At which strain along [1-100] under uniaxial stress does the minimum direct gap of SnSe2 (CdI2 type) come to 0.88 eV, within 0.01 eV? Calculations with PBE+D3(BJ), carried out in VASP, are used to answer this. The settings for which runs can be made are limited to -2.25, -1.5, -0.75 and 0 %. Values between or beyond these cannot be calculated.

The first run, at 0 %, gives 0.81 eV. The first run, at the extreme setting, gave a value that was too low, which leaves only one direction open. The run at -0.75 % comes next and yields 0.88 eV. This result is acceptable within the tolerance, which ends the search.